Target: a formation energy of -3.063 eV/atom, within 0.070 eV/atom, among 12 crystals that contain lanthanum. Method: r2SCAN in VASP, one candidate per run.

For each candidate, the table lists the mean nearest-neighbour distance obtained in earlier calculations.

| candidate | mean nearest-neighbour distance (Å) |
|---|---|
| La2ScAlS6 (P4/mmm) | 2.54 |
| LaYH2O4 (Pm) | 1.64 |
| La4NiO8 (Cmmm) | 2.09 |
| LaYTe2O2 (Aea2) | 2.49 |
| LaAgTeO (P3m1) | 2.46 |
| LaCu (Pnma) | 2.78 |
| Cs2LiLaI6 (Fm-3m) | 3.26 |
| LiLaRu2O6 (Imm2) | 2.03 |
| La2Pt2SiGe (Pmm2) | 2.71 |
| Na2La2Si3O10 (I4/mmm) | 1.89 |
| LaYAu2O4 (P-6m2) | 2.10 |
| Sr2LaHfO6 (Fm-3m) | 2.27 |

Among crystals that contain lanthanum, a larger mean nearest-neighbour distance has mostly gone together with a higher formation energy in earlier results. The search uses this as a guide.

The first run is for LaAgTeO and gives -1.690 eV/atom.

Since the value is too high, the next crystal should have a smaller mean nearest-neighbour distance. The choice is Na2La2Si3O10, at 1.89 Å, and it yields -3.001 eV/atom.

This value satisfies the tolerance, and the search among the crystals stops with this one.